**Screening crystals that contain molybdenum for a given mean nearest-neighbour distance**

This section describes how I searched 13 crystals that contain molybdenum for a mean nearest-neighbour distance of 2.466 Å (within 0.030 Å), computing the mean nearest-neighbour distance for each candidate in turn with PBE in VASP. The table below gives the known mean atomic mass for every candidate.

```
candidate           mean atomic mass (u)
Ta3Mo4 (C2/m)                     132.38
WMoN2 (P-3m1)                      76.95
Hf3WMo2N6 (P3)                     82.94
NbW2Mo2 (C2/m)                    130.50
PtMoPb2Cl12 (C2/m)                 70.68
VWMoSi6 (Fmm2)                     55.47
Ta3Co2WMo3 (R3)                   125.82
NbV2MoSe8 (Pmmm)                   76.88
CrMoSe6 (Fm-3m)                    77.72
CrMoB4 (Immm)                      31.86
ZrMoO4F2 (Pmmm)                    36.15
CoMoSi (P-62m)                     60.99
Nb2Co8CuMo (P-4m2)                 68.06
```

In earlier results for crystals that contain molybdenum, the ones whose mean atomic mass is higher mostly have a mean nearest-neighbour distance that is larger. This trend, which I apply only within crystals that contain molybdenum, guided the choice. The first candidate is PtMoPb2Cl12, whose mean nearest-neighbour distance comes out as 2.427 Å. To raise the result, I turned to NbV2MoSe8, which has a higher mean atomic mass of 76.88 u. Its result is 2.484 Å. With this result, the crystal meets the target value 2.466 Å, and no further candidates were needed.